We look for the crystal among 11 sheets that contain chlorine whose ionisation energy is 8.16 eV, within 0.07 eV, and calculate the ionisation energy of one candidate at a time with PBE in GPAW. The structures we use had previously been relaxed with a different method, PBEsol. The table below collects the band gap of every candidate, taken from earlier calculations.

<table>
<tr><th>candidate</th><th>band gap (eV)</th></tr>
<tr><td>CrCl3</td><td>1.897</td></tr>
<tr><td>MnCdCl4</td><td>1.945</td></tr>
<tr><td>CrBr2Cl</td><td>1.673</td></tr>
<tr><td>ZrSnN2Cl2</td><td>1.419</td></tr>
<tr><td>CrClO</td><td>0.777</td></tr>
<tr><td>CdBiS2Cl</td><td>1.315</td></tr>
<tr><td>KBiCl4</td><td>2.703</td></tr>
<tr><td>MnCdBr2Cl2</td><td>1.862</td></tr>
<tr><td>NaNbCl6</td><td>2.359</td></tr>
<tr><td>MnCdBr3Cl</td><td>1.727</td></tr>
<tr><td>CaMgCl4</td><td>5.597</td></tr>
</table>

For sheets that contain chlorine, earlier results link a larger band gap to a higher ionisation energy in most cases, and the search relies on this link.

For the first candidate, KBiCl4, the calculation gives 7.37 eV. Since the value is too low, the search moves to CaMgCl4, whose band gap is larger at 5.597 eV. Its result is 8.17 eV. The search therefore ends with this crystal, after two runs.